The task is to determine the biaxial strain in the (010) plane at which the minimum direct gap of NaLi2F3 (P2/m) reaches 7.564 eV, within 0.006 eV. This is addressed by calculations with PBEsol in VASP 6.6.1. Only the following settings can be evaluated: -1, -0.5, 0, +0.5 and +1 %.

The search begins at 0 %, which gives 7.501 eV. This is below the target. As a single run does not show in which direction to move, a second run is made at -1 %. It gives 7.576 eV. The target lies between the results at -1 % and 0 %, so the next run is made at -0.5 %, between the two. It gives 7.545 eV. Although the results for -1 % and -0.5 % enclose the target of 7.564 eV, neither lies within the tolerance, and no setting between them is available. The closest result is 7.576 eV, obtained with -1 %. A linear estimate puts the required setting at about -0.81 %.